Our question is this: which pressure brings the density of NaLiNb2O6 (R3) to 4.634 g/cm³, to within 0.010 g/cm³? To find out, we run calculations with PBEsol in Quantum ESPRESSO 7.5. Only the settings 0, 2, 4 and 8 GPa can be used for the runs, so we have to pick from this list.

At 0 GPa, the first calculation gives 4.550 g/cm³. So far the value is too low. Here some physics helps: pressure raises the density. Following that, we try 4 GPa and get 4.708 g/cm³. A linear estimate based on the last two runs points to about 2.1 GPa. At 2 GPa, the nearest available setting, the result is 4.633 g/cm³. This falls within the tolerance, so the search is finished.